I looked for the biaxial strain in the (110) plane at which Ga4SbAsP2 (I-4) has a minimum direct gap of 0.643 eV, within 0.020 eV. The runs used PBEsol in VASP 6.6.1. The calculations can only be done at -0.8, 0, +0.8 and +1.6 %, so those are the values to pick from.

The starting point was 0 %, which gave 0.685 eV. The value was too high. With one point I didn't know the direction, so I tried +0.8 %. That gave 0.595 eV. The search ends without a match. The target of 0.643 eV lies between the results for 0 % and +0.8 %, which are neighbouring settings. Both miss the tolerance. 0 % comes closest, with 0.685 eV. A line between the two points gives about +0.37 %.